**Search for a given maximum zone-centre phonon frequency without LO shift in crystals of two elements**

Aim: among 12 crystals of two elements, find one with a maximum zone-centre phonon frequency without LO shift of 472.3 cm⁻¹, within 10.0 cm⁻¹. Candidates are calculated one by one with PET-MAD-S 1.6 in UPET.

The mean atomic mass of each candidate is already known:

\begin{tabular}{lrr}
\hline
candidate & structure & mean atomic mass (u) \\
\hline
MgRu & WC type & 63 \\
GaN & zinc blende & 42 \\
HfTa2 & cubic Laves & 180 \\
TiC & rock salt & 30 \\
Zn2Cu3 & R-3m & 64 \\
Ge11Sn & P3m1 & 76 \\
Nb3Mo5 & C2/m & 95 \\
SiGe & Ama2 & 50 \\
In7Sn & P-6m2 & 115 \\
Au2I3 & R-3c & 155 \\
LaCl3 & P6\_3/m & 61 \\
Cs2S3 & Cmc2\_1 & 72 \\
\hline
\end{tabular}

For crystals of two elements, earlier results suggest that the maximum zone-centre phonon frequency without LO shift is mostly lower where the mean atomic mass is higher, so the choice follows the mean atomic mass. Starting with MgRu, the calculated maximum zone-centre phonon frequency without LO shift is 322.2 cm⁻¹. Since the result falls short of the target, the next candidate is chosen with a lower mean atomic mass. This is TiC, with a mean atomic mass of 30 u, and its calculation yields 468.3 cm⁻¹. With this result the search has found its crystal, after two runs.